## LiAsF6 (R-3): biaxial strain in the (10-10) plane needed for a given density

At which biaxial strain in the (10-10) plane does LiAsF6 (R-3) have a density of 3.077 g/cm³? Tolerance 0.008 g/cm³. Runs use PBE in VASP. The available settings are 0, +1, +2 and +3 %. Nothing in between can be run.

Run 1, at 0 %, gives 3.176 g/cm³.

So far the value is too high. We know that stretching a crystal usually lowers its density. That points to +2 %, which gives 3.072 g/cm³. Close enough to 3.077 g/cm³. Search done after two runs.